At which pressure does the lattice parameter a of LaCoO3 (cubic perovskite) reach 3.773 Å, within 0.002 Å? We answer this with PBEsol calculations in VASP 6.6.1. Only a fixed set of settings can be used. These are 0, 1.5, 3 and 6 GPa.

At 0 GPa, the first run gives 3.777 Å. With the value too high, and knowing that pressure usually shortens the lattice parameters, we choose 3 GPa. This run gives 3.760 Å.

The runs at 0 GPa and 3 GPa bracket the target. The next run is at 1.5 GPa, in between. The result is 3.768 Å. There is no setting between 0 GPa and 1.5 GPa. The target, 3.773 Å, falls between their results, but neither is close enough. The best we can do is 0 GPa, which gives 3.777 Å. If the value changed linearly between the two, it would reach the target at about 0.7 GPa.